Crystals of space group P6_3/mmc screened for a prescribed band gap

This section describes a search among 11 crystals of space group P6_3/mmc for a band gap of 0.37 eV, with a tolerance of 0.09 eV. Calculations are performed with r2SCAN in GPAW 26.7.0, one candidate at a time. Relaxed structures from rev-vdW-DF2 served as input for the calculations reported here.

Before the search, the mean atomic mass of each candidate is already available, as shown in the following table.

| candidate | mean atomic mass (u) |
|---|---|
| CoTe2 | 104.71 |
| MoS2 | 53.36 |
| HfS2 | 80.87 |
| SiC | 20.05 |
| SnTe | 123.16 |
| AlN | 20.49 |
| BSb | 66.28 |
| GaP | 50.35 |
| ReTe2 | 147.14 |
| MnTe2 | 103.38 |
| BN | 12.41 |

For crystals of space group P6_3/mmc, it is known from earlier results that a higher mean atomic mass is mostly accompanied by a smaller band gap. This trend is used to select the next candidate.

As the first candidate, CoTe2 is calculated, and its band gap comes out as 0.00 eV.

The last result falls short of the target. A candidate with a lower mean atomic mass is therefore calculated: HfS2 (80.87 u), which yields 0.36 eV.

The search ends here, since this crystal reaches the target of 0.37 eV within the tolerance after two runs.